Search among crystals of space group P-4m2 for a given maximum zone-centre phonon frequency without LO shift

Target: a maximum zone-centre phonon frequency without LO shift of 187.48 cm⁻¹ within 20.00 cm⁻¹, among 13 crystals of space group P-4m2. Each candidate is calculated in turn with PET-OMat-S in UPET. From previous calculations, the candidates have the following mean nearest-neighbour distances:

```
candidate    mean nearest-neighbour distance (Å)
Sr3Hf3In2C2                                 2.58
Fe3Co3Pt2                                   2.59
HgCdSe2                                     2.70
Al3C2F                                      2.13
VGeSnC                                      2.23
Mn3Fe3Pt2                                   2.63
Ce4MnFe3Si4                                 2.53
CuAsTe2                                     2.67
Sr3Zr3In2C2                                 2.60
Mn3Co3Si2                                   2.49
Hf2AgSb3                                    2.93
BeSnS2                                      2.31
Y2MnFePb2                                   2.94
```

Among crystals of space group P-4m2, those with a larger mean nearest-neighbour distance have mostly had a lower maximum zone-centre phonon frequency without LO shift in earlier results, which guides the search. The first candidate, Mn3Fe3Pt2, gives 242.12 cm⁻¹. The result is too high, which points to a larger mean nearest-neighbour distance. The next candidate is therefore HgCdSe2, with a mean nearest-neighbour distance of 2.70 Å, and it gives 164.92 cm⁻¹. A straight line through the last two results gives a mean nearest-neighbour distance of about 2.68 Å. The nearest candidate left, CuAsTe2 with 2.67 Å, gives 170.02 cm⁻¹. Close enough to 187.48 cm⁻¹, so this is the crystal sought.